Maximum zone-centre phonon frequency without LO shift across crystals of four elements: a screening study

The question is which of 8 crystals of four elements has a maximum zone-centre phonon frequency without LO shift of 257 cm⁻¹, within 30 cm⁻¹. The maximum zone-centre phonon frequency without LO shift is calculated for one candidate at a time with PBEsol in the unnamed plane-wave code. Each candidate's bulk modulus, known from earlier calculations, appears in the following table.

```
candidate	structure	bulk modulus (GPa)
Sr2HfTiO6	P4/mmm	177.5
Sr4TaRhO8	C2/m	138.6
Zn2Cd3Hg3Se8	Cmm2	54.6
Ti3NbCN3	P4mm	300.9
LiCdAuSn	F-43m	73.1
Mg3Zn2Hg3Se8	Cmm2	52.5
Sc3AlBN5	Cm	185.2
Na2La2Si3O10	I4/mmm	156.1
```

For crystals of four elements, earlier results point to a link: a higher bulk modulus usually comes with a higher maximum zone-centre phonon frequency without LO shift. The search uses this as a guide.

For Zn2Cd3Hg3Se8, the first candidate, the maximum zone-centre phonon frequency without LO shift comes out as 211 cm⁻¹. With the result too low, LiCdAuSn is chosen for its higher bulk modulus of 73.1 GPa. It yields 255 cm⁻¹. Its value matches the target of 257 cm⁻¹ within the tolerance, so the search ends here.